The task: find one of 12 films that contain arsenic whose electron affinity is 4.503 eV, within 0.030 eV. We calculate candidates one by one with HSE06 in VASP. All structures are first relaxed with r2SCAN. Only then do we compute the values.

We already know the band gap of every candidate from earlier calculations. Here they are.

| candidate | crystal structure | film | band gap (eV) |
|---|---|---|---|
| Al3BiSbAs(11-20) | P3m1 | 8.6 Å | 1.3 |
| Ga3In2As5(010) | Cm | 6.2 Å | 1.0 |
| In2AsP(001) | P2_13 | 11.1 Å | 1.1 |
| In5Sb2As3(100) | I-4m2 | 8.9 Å | 1.2 |
| In2SbAs(110) | I-42d | 11.2 Å | 1.2 |
| Al4Sb2AsP(010) | Cm | 10.4 Å | 1.1 |
| AlTlAsP(11-20) | P3m1 | 6.2 Å | 1.1 |
| In3Sb2As(010) | Imm2 | 13.5 Å | 0.9 |
| ZnSnAs2(110) | I-42d | 6.2 Å | 0.6 |
| In2AgAsSe2(100) | I-4m2 | 8.5 Å | 0.5 |
| Al4Sb3As(11-20) | R3m | 8.5 Å | 1.5 |
| GaIn2SbAs2(010) | Cm | 8.6 Å | 1.6 |

For films that contain arsenic, earlier results link the two properties: when the band gap is larger, the electron affinity is mostly smaller. We choose candidates with this in mind.

We start with In2AsP(001). The result is 4.181 eV. The value falls short. We choose In3Sb2As(010), whose band gap of 0.9 eV is smaller. The calculation yields 4.042 eV. In3Sb2As(010) breaks the rule of thumb. Its result moves away from the target. The band gap alone does not decide. We continue. We need a higher value, so we move to a smaller band gap. In2AgAsSe2(100) has 0.5 eV and gives 4.513 eV. Target met: In2AgAsSe2(100) yields 4.513 eV. This takes three runs.